This study searches for the share of In replaced by Al that brings the band gap of GaInAs2 (P3m1) to 0.940 eV, to within 0.060 eV, using HSE06+D4 calculations in the unnamed plane-wave code. Structural relaxation was carried out in advance with PBEsol, and the values were calculated for those structures. Runs can be performed at 0, 33.3, 66.7 and 100 %, and at no settings in between.

The first run, at 100 %, gives 1.610 eV. The opening run sat at one end of the available settings, and the value it produced was too high. The remaining candidates all lie on one side, so 33.3 % comes next. Its result is 0.919 eV.

The value is close enough to the target, and the search ends after two runs. Interpolation between the calculated runs gives about 35.3 % as the setting for exactly 0.940 eV.